## Matching a target bulk modulus within a set of crystals that contain cadmium

We have 8 crystals that contain cadmium and want the one with a bulk modulus of 54.41 GPa, allowing 0.60 GPa. The bulk modulus is calculated with PW91 in SIESTA for one candidate at a time. From earlier calculations we already know the formation energy of every candidate. Here they are:

```
candidate,structure,formation energy (eV/atom)
Cd2Hg2Te3S,Pm,-0.344
Mg2CdSb2,P-3m1,-0.208
Cd3TeSeS,P3m1,-0.546
Cd2SeS,P3m1,-0.663
Mg2ZnCdO4,P4mm,-1.989
Cd4PTe2Br,Pmm2,-0.388
CdHgTeS,P3m1,-0.361
MgCdAsCl,P-6m2,-0.735
```

To choose the next candidate, we use a trend seen in earlier results for crystals that contain cadmium: those with a higher formation energy mostly have a lower bulk modulus.

First we calculate Cd2Hg2Te3S and obtain 39.88 GPa. Since we are below the target, we move to a lower formation energy and try Cd2SeS, with a formation energy of -0.663 eV/atom. This gives 54.73 GPa. This is within the tolerance, so this crystal is the one we were looking for.